### Search over biaxial strain in the (001) plane for a target minimum direct gap in ScInSiGeO7 (P1)

Task: find the biaxial strain in the (001) plane at which the minimum direct gap of ScInSiGeO7 (P1) reaches 3.387 eV, within 0.008 eV. Calculations use PBEsol in VASP. The available settings are limited to -2.4, -1.2, 0, +1.2 and +2.4 %, and no runs are possible in between.

Run 1 at 0 %: 3.331 eV. Since the value is too low and one run does not show the trend, the next run is at +2.4 %. Result: 3.161 eV.

By a linear estimate the target lies at about -0.8 %. The nearest setting, -1.2 %, is run next and gives 3.374 eV. The value moved toward the target without reaching it. A run further on, at -2.4 %, yields 3.393 eV. That meets the target of 3.387 eV within the set tolerance, so no further runs are needed.